# Finding the pressure that gives W2Se3S (P-3m1) a chosen band gap

For W2Se3S (P-3m1), the question is at which pressure the band gap reaches 0.654 eV, within 0.005 eV. Calculations with PBE in SIESTA 5.4.2 answer it one run at a time. The crystal structures used here had been relaxed beforehand with a different method, PBE+D3(BJ). It helps to keep in mind that the calculations cover just 0, 0.5, 1 and 1.5 GPa, and nothing beyond these settings.

A first calculation at 1.5 GPa yields 0.615 eV. The first run already used a setting at one end of the available range, and its result came out too low. That leaves only settings on one side to try, so the next run uses 1 GPa. It gives 0.641 eV. That was a move in the right direction, though it fell short. Going further, to 0.5 GPa, gives 0.665 eV. The search ends without a match. Between 0.5 GPa and 1 GPa, which sit next to each other among the available settings, the result passes through 0.654 eV, but neither run lands close enough. Of the two, 0.5 GPa comes nearest, at 0.665 eV. Interpolating in a straight line suggests the target would be reached at about 0.73 GPa.